Using PBE in CP2K, we calculate the maximum atomic spin moment of 12 crystals that contain antimony one at a time until one reaches 4.034 μB, within 0.100 μB. The table lists the mean nearest-neighbour distance of every candidate, taken from earlier calculations.

\begin{tabular}{lrr}
\hline
candidate & structure & mean nearest-neighbour distance (Å) \\
\hline
TaOsSb2O8 & I-4 & 1.9558 \\
Ca2VSbO6 & P2\_1/c & 2.0912 \\
MnPdSb & half-Heusler & 2.7144 \\
Mn4SbAs3 & P-6m2 & 2.6062 \\
MnPtSb & half-Heusler & 2.7181 \\
Mn4Sb3As & P-6m2 & 2.7123 \\
Mn3Sb & Cu3Au type & 2.7022 \\
MnIrSb & half-Heusler & 2.6642 \\
MnCuSb & half-Heusler & 2.6618 \\
LaFe2SbO6 & R32 & 2.0710 \\
Fe2Cu2SbAs & P4mm & 2.5953 \\
MnNiSb & half-Heusler & 2.5770 \\
\hline
\end{tabular}

Earlier results on crystals that contain antimony point to a trend: where the mean nearest-neighbour distance is larger, the maximum atomic spin moment is mostly larger. This trend guides the choice.

We begin the search with Ca2VSbO6 and obtain 1.542 μB. That is too low, so we turn to a crystal with a larger mean nearest-neighbour distance: MnCuSb, with 2.6618 Å. It gives 4.542 μB. The last two results, on a straight line, place the target at a mean nearest-neighbour distance near 2.5652 Å. MnNiSb lies closest with 2.5770 Å and gives 4.100 μB. This crystal meets the requirement, and we end the search.